Using PBEsol in the unnamed code, we looked for the uniaxial strain along z at which the shortest interatomic distance of CdTe (zinc blende) equals 2.834 Å to within 0.003 Å. Only the settings -3, -2.5, -2, -1.5, -1, -0.5, 0, +1, +1.5 and +2.5 % are available for runs, so the search is limited to these.

At -3 %, the first calculation yields 2.782 Å.

Our current value is too low. Physics points the way here: stretching a crystal usually moves its atoms apart. Following that, we moved to -0.5 % and obtained 2.805 Å.

Drawing a straight line through the last two results puts the target near +2.65 %, so we run at +2.5 %, the closest setting available, and get 2.833 Å.

That is close enough to the target of 2.834 Å, and no further runs are needed.

The runs discussed so far are summarised below, from first to last.

\begin{tabular}{lr}
\hline
strain (\%) & shortest distance (Å) \\
\hline
-3 & 2.782 \\
-0.5 & 2.805 \\
2.5 & 2.833 \\
\hline
\end{tabular}